The strain along [110] under uniaxial stress is sought at which Zn2GaAgSe4 (I-42m) has a density of 5.561 g/cm³, to within 0.004 g/cm³. The density is calculated with PBEsol using the unnamed plane-wave code. Runs can be performed at -2.4, -1.2, 0, +1.2 and +2.4 %, and at no other setting.

Run 1 is made at +1.2 % and gives 5.541 g/cm³. It is known that stretching a crystal usually lowers its density. As the value was too low, the search moved to −1.2 %, and the result was 5.586 g/cm³. Linear estimation from the last two runs places the target near +0.1 %. The closest available setting, 0 %, gives 5.563 g/cm³. This meets the target within the tolerance. In total, three runs were needed.